# Finding a crystal with a chosen band gap among crystals that contain calcium

Aim: a crystal among 10 crystals that contain calcium with a band gap of 4.48 eV, within 0.20 eV. Method: GLLB-SC in GPAW, one candidate at a time. For the structures, I used those obtained earlier by relaxation with HSE06.

Known beforehand is the mean atomic mass of each candidate, as listed here:

| candidate | mean atomic mass (u) |
|---|---|
| Ca2SiSnP4 (I-4) | 43.9 |
| CaTiO3 (I4/mcm) | 27.2 |
| CaF2 (fluorite) | 26.0 |
| CaSnO3 (cubic perovskite) | 41.4 |
| CaC2 (P4_2/mnm) | 21.4 |
| CaSn2O5 (C2/c) | 44.7 |
| CaSe (CsCl type) | 59.5 |
| SrCa2SbN (P4/mmm) | 60.7 |
| Ca2SiO4 (I4/mmm) | 24.6 |
| CaSiO3 (cubic perovskite) | 23.2 |

Among crystals that contain calcium, a higher mean atomic mass has mostly gone with a smaller band gap in earlier results. I let this guide my choice.

I begin with CaSn2O5 and obtain a band gap of 4.05 eV. The last value is too low. I continue with Ca2SiSnP4, whose mean atomic mass of 43.9 u is lower, and get 2.54 eV. The result for Ca2SiSnP4 went against the expected direction, so the mean atomic mass is not all that matters. I carry on with the search. Since the result falls short of the target, I choose CaSnO3, with a lower mean atomic mass of 41.4 u. It yields 4.10 eV. Too low. The next candidate has a lower mean atomic mass: CaTiO3 (27.2 u). The result is 4.41 eV. That matches the target of 4.48 eV within the tolerance, and I stop after four runs.